This entry determines the strain along [0001] under uniaxial stress at which SiO2 (P3_221) attains a volume per atom of 12.774 Å³, within a tolerance of 0.020 Å³. The calculations use rigid-ion Morse and were run in LAMMPS. The available settings are restricted to 0, +1, +2 and +3 %, and no intermediate values can be computed.

Starting at 0 %, one obtains 12.676 Å³. The value obtained so far is too low. Since stretching a crystal usually gives it more volume, the next run is made at +2 %, which gives 12.887 Å³. A straight line through the last two runs reaches the target at about +0.9 %. The nearest available setting is +1 %, which gives 12.773 Å³. It agrees with the target of 12.774 Å³ within the tolerance, which concludes the search.